## Finding the right shear strain between [001] and [110] for a target minimum direct gap of Mg2Si (antifluorite)

Using HSE12 in VASP 6.6.1, we search for the shear strain between [001] and [110] that gives Mg2Si (antifluorite) a minimum direct gap of 2.65 eV, within a tolerance of 0.02 eV. The geometries come from an earlier relaxation with r2SCAN. Calculations can be done at 0, +1.5, +3 and +4.5 % and at no other settings.

We start at 0 % and get 2.79 eV. We started at the edge of the range and landed too high. From here the search can only go one way, so we try +3 %. This gives 2.61 eV. The target now lies between the results at 0 % and +3 %, so we try +1.5 %, which lies in between. It gives 2.72 eV. There is no setting that meets the target. It lies between the results for +1.5 % and +3 %, and neither is close enough. We keep +3 % as the closest, with 2.61 eV, and note that a linear interpolation gives about +2.5 % for 2.65 eV.